At which share of Be replaced by Mg does the density of Be (hcp) come to 1.896 g/cm³, within 0.003 g/cm³? This was determined from PBEsol calculations in Quantum ESPRESSO. Apart from 0, 12.5, 50, 75 and 100 %, no settings are accessible to the runs.

The initial run was done at 100 % and yields 1.793 g/cm³. 75 % was taken next, giving 1.862 g/cm³. This follows because the first run, made at an extreme setting, was too low, so only settings on one side were left. The direction was correct but the step was too short. At 50 %, further along, 1.897 g/cm³ is obtained. The target of 1.896 g/cm³ is thus met within tolerance, and the search stops here.